# Finding the pressure that gives SrLi2SiO4 (P3_121) a chosen lattice parameter c

The aim is to find the pressure at which the lattice parameter c of SrLi2SiO4 (P3_121) reaches 12.308 Å, within 0.020 Å. Calculations with rigid-ion Morse in LAMMPS answer this. The available runs cover the settings 0, 5, 10 and 15 GPa. No other setting can be run.

The initial setting is 0 GPa. It gives 12.684 Å.

The value obtained so far was too high. It is known that pressure usually shortens the lattice parameters. The next run therefore used 10 GPa, on the side this points to. It gave 12.415 Å.

Following a straight line through the two latest results, the target should lie near 14.0 GPa. The run is made at 15 GPa and yields 12.319 Å.

The target was 12.308 Å, and this result lies within the tolerance. The search therefore ends.